Using PBE in GPAW, we look for the biaxial strain in its plane at which the mean nearest-neighbour distance of C (single layer) equals 1.4475 Å to within 0.0020 Å. Keep in mind that calculations are available only at 0, +0.8, +1.6 and +3.2 %, so the answer has to be one of these settings.

A first run at +3.2 % gives 1.4703 Å.

So far the result is too high. Recall that stretching a crystal usually moves its atoms apart. Following that, we try +1.6 % next and obtain 1.4475 Å. That is within the tolerance, which ends the search after two runs.